This section seeks the strain along [111] under uniaxial stress at which SrS (rock salt) attains a mean nearest-neighbour distance of 3.0048 Å, to within 0.0009 Å, using PBEsol as implemented in VASP. Calculations are available only at 0, +1.2, +2.4 and +3.6 %, so the answer can be given only in terms of these settings.

The search begins at +1.2 %, where the calculation yields 2.9935 Å. It is established that stretching a crystal usually moves its atoms apart. As the value found up to this point is too low, the search continued at +2.4 %, where the calculation gave 2.9992 Å. A linear estimate from the two latest runs gives about +3.6 % for the target, and the nearest available setting, +3.6 %, produces 3.0053 Å. The result is thus within the tolerance, which concludes the search after three runs.

The table below summarises these runs, each listed in its place in the sequence of the work.

| strain (%) | mean nearest-neighbour distance (Å) |
|---|---|
| 1.2 | 2.9935 |
| 2.4 | 2.9992 |
| 3.6 | 3.0053 |